We want to find the share of Si replaced by In at which the distance to the site's neighbours of W3MoSi4Ge4 (I4mm) comes to 2.761 Å, to within 0.002 Å, using MACE-MPA-0 calculations in MACE 0.3.16. The available settings are 0, 5, 12.5 and 25 %, and any answer must come from this list.

Our first calculation was done at 12.5 %. It gives 2.766 Å. Too high, and with one run we do not know in which direction to change the setting. The second run, at 0 %, gives 2.679 Å. The target is now bracketed by 0 % and 12.5 %. A run at 5 %, in between, gives 2.761 Å. This result is inside the tolerance, so the search is complete.